We seek, among 13 crystals of three elements, a crystal whose Young's modulus is 70.57 GPa to within 2.00 GPa. Each candidate is calculated in turn using Stillinger-Weber in LAMMPS.

Earlier calculations give the following values of volume per atom for the candidates.

| candidate | structure | volume per atom (Å³) |
|---|---|---|
| Hg4Te3S | Pmm2 | 31.25 |
| Cd5TeSe4 | I-4m2 | 28.87 |
| Cd5Te4Se | R3m | 32.67 |
| Hg7Te5S2 | Cm | 30.95 |
| ZnCd3Se4 | Pc | 26.38 |
| Zn2HgS3 | P6_3mc | 21.46 |
| Zn5Te2S3 | C2 | 23.35 |
| ZnHg3Te4 | P-43m | 32.31 |
| Zn4SeS3 | P3m1 | 20.60 |
| Hg4TeS3 | P-43m | 27.05 |
| Hg6TeS5 | P31m | 26.36 |
| Hg5Te4Se | I-4 | 32.51 |
| Hg4Te3Se | P-4m2 | 32.25 |

The choice is guided by a trend seen in earlier results for crystals of three elements: a larger volume per atom mostly comes with a lower Young's modulus. The first run concerns Zn2HgS3 and gives 73.43 GPa. The value exceeds the target, so the choice moves to a larger volume per atom. Zn5Te2S3 (23.35 Å³) gives 92.05 GPa. Zn5Te2S3 does not follow the expected trend, and its result lies further from the target. Factors other than the volume per atom play a part. We continue. Since the result is too high, Cd5TeSe4 follows, its volume per atom being larger at 28.87 Å³. It gives 70.23 GPa. The condition is satisfied, and the search is complete after three runs.